The target is a density of states near the Fermi level of 0.26 states/eV per atom, with a tolerance of 0.04 states/eV per atom. We compute candidates from 10 films with (001) faces that contain copper one after the other, using PBEsol in GPAW 26.7.0. The table below lists the mean nearest-neighbour distance of each candidate from earlier calculations.

```
candidate,crystal structure,film,mean nearest-neighbour distance (Å)
Co2Ni2Cu(001),–,"12 Å, Co at the surface",2.405
Cu(001),fcc,8.9 Å,2.500
Li2CuAg3(001),–,"14 Å, Cu at the surface",2.686
TiCoCu(001),–,"9 Å, Co at the surface",2.367
NiCu4Ru2(001),–,"8 Å, Ru at the surface",2.497
Cu6Ag(001),C2/m,5.7 Å,2.490
TiCu(001),P4/nmm,11.7 Å,2.559
Al2Cu(001),Immm,16.6 Å,2.673
CoNi2CuIr(001),–,"12 Å, Ir at the surface",2.442
Co2Cu2Ag(001),C2/m,4.3 Å,2.434
```

Among films with (001) faces that contain copper, a larger mean nearest-neighbour distance has mostly gone together with a lower density of states near the Fermi level in earlier results, and the search makes use of this.

For TiCu(001), the first candidate, we obtain a density of states near the Fermi level of 1.11 states/eV per atom.

Too high. Next comes Li2CuAg3(001), with a larger mean nearest-neighbour distance of 2.686 Å. We obtain 0.30 states/eV per atom.

That is within the tolerance, so the search has found its crystal.